Finding the strain along [100] under uniaxial stress that gives HfTaNb2N4 (C2/m) a chosen density

At what strain along [100] under uniaxial stress does the density of HfTaNb2N4 (C2/m) reach 11.102 g/cm³, within 0.007 g/cm³? Calculations with PET-OMat-S in UPET answer this. Calculations can be done for -2, -1, 0, +1 and +2 % and for no other setting.

The first setting tried is -1 %. It yields 11.174 g/cm³. Current value: too high. Because stretching a crystal usually lowers its density, we move to 0 %. Result: 11.137 g/cm³.

A straight line through the last two runs reaches the target near +0.9 %. The nearest available setting is +1 %, which gives 11.104 g/cm³. Close enough to the target of 11.102 g/cm³. The search ends after three runs.

All runs described above appear below, in order.

| strain (%) | density (g/cm³) |
|---|---|
| -1 | 11.174 |
| 0 | 11.137 |
| 1 | 11.104 |